## Searching among crystals that contain oxygen for a crystal with a chosen Young's modulus

This search looks among 9 crystals that contain oxygen for a Young's modulus of 135.89 GPa within 7.00 GPa. Each candidate is calculated in turn with PET-OMAD-S+D3(BJ) in UPET 0.3.1.

Each candidate's volume per atom, taken from earlier calculations, appears in the following table.

| candidate | structure | volume per atom (Å³) |
|---|---|---|
| WMo3O8 | P-6m2 | 11.195 |
| Na3LiVInO6 | P1 | 13.890 |
| W3MoO8 | P-6m2 | 11.324 |
| AlInO3 | R3m | 10.768 |
| ZrO2 | P4_2/nmc | 10.861 |
| Na4SrCaV8O24 | P422 | 13.727 |
| CrTeO6 | Pm | 14.443 |
| LiTaO3 | P4/mbm | 11.090 |
| Li2BiPO6 | R3 | 9.865 |

Guiding the choice is a rule from earlier results for crystals that contain oxygen: as volume per atom rises, Young's modulus mostly falls.

The first candidate is ZrO2, with a Young's modulus of 236.95 GPa.

Since the result is too high, Na3LiVInO6 is chosen next for its larger volume per atom of 13.890 Å³, and it gives 35.33 GPa.

Since the result is too low, W3MoO8 is chosen next for its smaller volume per atom of 11.324 Å³, and it gives 149.23 GPa.

Too high. Next is Na4SrCaV8O24, whose volume per atom of 13.727 Å³ is larger, with a result of 68.77 GPa.

After four runs, the search has not found the wanted crystal. The results so far, together with the rule that guided the search, place its volume per atom between 11.324 Å³ and 13.727 Å³, yet none of the untried candidates falls in that range. The closest result came from W3MoO8, with 149.23 GPa.